## Finding the biaxial strain in the (0001) plane that gives GeTe (R3m) a desired density

Using CP2K 2026.2 with PBE, we looked for the biaxial strain in the (0001) plane at which GeTe (R3m) attains a density of 5.79 g/cm³, accepting results within 0.01 g/cm³. Runs are available at -2, -1, 0, +1 and +2 % and at no other settings.

A first run at 0 % returns 5.85 g/cm³.

The value so far is too high. Since stretching a crystal usually lowers its density, the next run moved to +1 %, which gave 5.79 g/cm³. This meets the target of 5.79 g/cm³ within the tolerance, which concludes the search.